**Finding the biaxial strain in the (001) plane at which Zn3P2 (P4_2/nmc) reaches a target mean nearest-neighbour distance**

Find the biaxial strain in the (001) plane at which Zn3P2 (P4_2/nmc) has a mean nearest-neighbour distance of 2.326 Å, within 0.001 Å. The runs use r2SCAN in VASP. The available settings are limited to -3, -2, -1 and 0 %.

Run 1, at 0 %, gives 2.342 Å. The value is too high. We know that stretching a crystal usually moves its atoms apart, so -1 % is the setting to try, and it yields 2.338 Å. The last step went the right way but not far enough, so the next run is at -2 %, further on. It gives 2.333 Å. A straight line through the last two runs reaches the target at about -3.4 %. The nearest available setting is -3 %, which gives 2.326 Å. Close enough to 2.326 Å, within the tolerance. Done.